**Determination of the strain along [100] under uniaxial stress at which TaNb2VO10 (Pm) attains a specified mean nearest-neighbour distance**

This entry documents a search for the strain along [100] under uniaxial stress at which TaNb2VO10 (Pm) attains a mean nearest-neighbour distance of 1.829 Å (tolerance 0.001 Å), using PBEsol in VASP. Calculations are available only at the following settings: -1.5, -1, -0.5 and 0 %.

The first run, at 0 %, gives 1.827 Å. A value that is too low at the outermost setting leaves only one direction open. This was the outcome of the first run, and the search continued with -1 %, which gave 1.832 Å. From the last two points, a linear estimate puts the target at roughly -0.40 %. The nearest setting is -0.5 %, where the result is 1.829 Å. With this result the target of 1.829 Å is met within the tolerance, and the search ends.